The aim is to find the biaxial strain in the (0001) plane that brings the mean nearest-neighbour distance of MnSnO3 (R-3) to 2.018 Å within 0.003 Å, using rigid-ion Morse calculations performed in LAMMPS. The available runs are restricted to the settings -3, -1.5, 0, +1.5 and +3 %.

The initial run is made at 0 % and gives 2.043 Å. As the current value is too high and stretching a crystal usually moves its atoms apart, the search moves to -1.5 %. The result there is 2.030 Å. Drawing a straight line through the two most recent results gives about -2.9 % for the target. The run at -3 %, the nearest available setting, gives 2.017 Å. The result agrees with the target of 2.018 Å within the tolerance, so no further run is needed.